The task is to identify, among 14 crystals of space group Imm2 that contain phosphorus, a crystal whose formation energy equals -0.336 eV/atom within 0.010 eV/atom. Calculations are performed with PET-MAD-S 1.6 in UPET 0.3.1 for one candidate at a time. The starting point is the volume per atom of the candidates, taken from earlier calculations and given in the following table.

| candidate | volume per atom (Å³) |
|---|---|
| Al3Ga2As3P2 | 21.9 |
| B5P3N2 | 9.2 |
| Al5SbAs2P2 | 23.1 |
| NbVP2 | 14.7 |
| Ga5SbAs2P2 | 22.8 |
| Ga3In2Sb3P2 | 27.3 |
| Al3GaInP5 | 21.4 |
| GaIn2AsP2 | 24.7 |
| In5SbAs2P2 | 28.5 |
| AlGaTlP3 | 22.6 |
| AlGaBP3 | 17.2 |
| Ga5SbP4 | 21.7 |
| Al5As3P2 | 21.9 |
| GaIn2P3 | 23.8 |

Since earlier results for crystals of space group Imm2 that contain phosphorus show a higher formation energy mostly accompanying a larger volume per atom, this relation serves as a guide in the search.

The calculation for Al5As3P2, the first candidate, yields -0.659 eV/atom. The result is below the target, so we continue with In5SbAs2P2, a candidate with a larger volume per atom (28.5 Å³), and obtain -0.327 eV/atom. The crystal therefore matches the target within the tolerance and is the one the search was looking for.